Finding the biaxial strain in the (001) plane that gives Y3In5N8 (Cmm2) a chosen band gap

This search concerns Y3In5N8 (Cmm2). We want its band gap to come to 1.30 eV, within 0.02 eV, by choosing the biaxial strain in the (001) plane. Each setting is calculated with rVV10 in VASP. Before these calculations, all structures were relaxed with LDA. The runs are limited to -2.4, -1.2, 0, +1.2 and +2.4 %.

A first run at +1.2 % gives 1.02 eV.

The value is too low. To find the direction, we try −1.2 %. This gives 1.30 eV. The result agrees with 1.30 eV within the tolerance. The search ends after two runs.